## Dependence of the mean nearest-neighbour distance of ZnSiN2 (R-3m) on biaxial strain in the (11-20) plane

We searched for the biaxial strain in the (11-20) plane at which the mean nearest-neighbour distance of ZnSiN2 (R-3m) equals 1.991 Å to within 0.001 Å. All runs used PBEsol as implemented in GPAW 26.7.0. Runs can be performed at -2, -1, 0, +1 and +2 %, and at no other setting.

The initial run at 0 % resulted in 1.988 Å. So far the result is too low. It is known that stretching a crystal usually moves its atoms apart. The search therefore moves to +1 %. There the value is 1.991 Å. This meets the tolerance. In total, the search required two runs.